Candidates among films that contain oxygen for a wanted electron affinity

The target was an electron affinity of 4.44 eV, within 0.06 eV. The candidates were 11 films that contain oxygen. I calculated one at a time, with PBE in VASP. Before these runs, the structures were relaxed with a different method, LDA. The table lists the band gap of every candidate. These values come from earlier calculations.

```
candidate       crystal structure                    film  band gap (eV)
ZnO(100)                 P4_2/mnm                  11.1 Å           1.04
SiO2(001)                P4_12_12                   8.6 Å           3.80
SnSiO4(010)                  Cmmm                  15.9 Å           1.72
GeO2(0001)                 P3_121                   9.4 Å           2.97
In2O3(0001)                  R-3c                   4.8 Å           1.28
NaNbO3(11-20)                 R3c                  10.8 Å           2.66
LiNbO3(11-20)                 R3c                  10.1 Å           3.17
Sc2TiSiO7(010)                 Cm                   4.3 Å           3.30
Mg3Cd2O5(110)                   –  8 Å, Cd at the surface           0.96
Ag2O(111)                   Pn-3m                  10.7 Å           0.45
Ti3S2O4(001)                    –   9 Å, S at the surface           0.54
```

Among films that contain oxygen, a larger band gap mostly goes with a smaller electron affinity. That guides the choice here.

SiO2(001) came first, with a result of 4.08 eV. That falls short. A crystal with a smaller band gap should help, so I ran Sc2TiSiO7(010), whose band gap is 3.30 eV. It gave 2.00 eV. With Sc2TiSiO7(010) the result moved the wrong way. So band gap isn't the only factor. I continued from there. Since the last result is too low, Ag2O(111) is chosen next for its smaller band gap of 0.45 eV. The calculation gives 4.40 eV. That matches 4.44 eV within the tolerance. This is the one. It took three runs.